### Selection from crystals of space group P2_1/c by formation energy

Which of 12 crystals of space group P2_1/c has a formation energy of -2.279 eV/atom within 0.080 eV/atom? To answer this, the formation energy was calculated candidate by candidate using PBEsol in GPAW.

The table below lists the volume per atom of each candidate as known from earlier calculations.

| candidate | volume per atom (Å³) |
|---|---|
| BiAsO4 | 13.454 |
| ZrHfS4 | 21.602 |
| CuP2 | 15.738 |
| SiGeO4 | 8.696 |
| TiMnS4 | 15.564 |
| TiWO4 | 10.806 |
| CaMgO4 | 11.056 |
| PbSe2O5 | 15.454 |
| ZrHfSe4 | 24.397 |
| NaBS2 | 24.899 |
| CuTe2I | 30.272 |
| TiSe2O6 | 14.070 |

Within crystals of space group P2_1/c, earlier results link a larger volume per atom to a higher formation energy in most cases. The candidates were chosen on this basis.

The search starts with TiSe2O6, which gives -1.560 eV/atom. This is above the target, so a crystal with a smaller volume per atom was chosen next: SiGeO4, whose volume per atom is 8.696 Å³. It gives -2.226 eV/atom. This crystal is the one sought, and the search ends after two runs.